LaLuCO (R3m): setting volume per atom by strain along [0001] under uniaxial stress

At which strain along [0001] under uniaxial stress does LaLuCO (R3m) reach a volume per atom of 16.66 Å³, within 0.02 Å³? Runs with SevenNet-0 in SevenNet answer this. Only -3, -1.5, 0, +1.5 and +3 % are open for calculation.

Starting at +3 %: 16.78 Å³. As stretching a crystal usually gives it more volume, a value that is too high calls for a step toward 0 %. That run gives 16.57 Å³. A straight line through the last two runs reaches the target near +1.3 %. Nearest available setting +1.5 % gives 16.67 Å³. This result is close enough to 16.66 Å³, and the search ends.